To find the pressure at which BaZrAl2O6 (P4/mmm) has a lattice parameter c of 7.4355 Å (within 0.0060 Å), I did a series of rigid-ion Morse runs with LAMMPS 22 Jul 2025. Bear in mind that the only settings available for runs are 0, 2.5, 5 and 10 GPa.

A first calculation at 5 GPa came out at 7.4058 Å. Because pressure usually shortens the lattice parameters, a value that is too low tells you which side of the range to search. I therefore went to 0 GPa and got 7.4656 Å.

Fitting a straight line to the last two runs points to about 2.5 GPa. The run at 2.5 GPa, as close to that as the settings allow, gave 7.4343 Å. That falls within the tolerance, so no further runs were needed.